Target for Co2Ni2GePb (P3m1): a density of 11.20 g/cm³, within 0.03 g/cm³. I change the pressure and calculate each setting with PBEsol in VASP 6.6.1. My runs have to be done at one of 0, 2.5, 5 and 10 GPa.

Run 1 at 5 GPa: 11.35 g/cm³. Result is too high. From physics, pressure raises the density. Next I ran 0 GPa, and it gave 10.99 g/cm³. By a straight line through the last two results, the target lies at about 2.9 GPa. I ran the nearest setting, 2.5 GPa, and got 11.18 g/cm³. Good enough: the result is within tolerance, and I made three runs in total.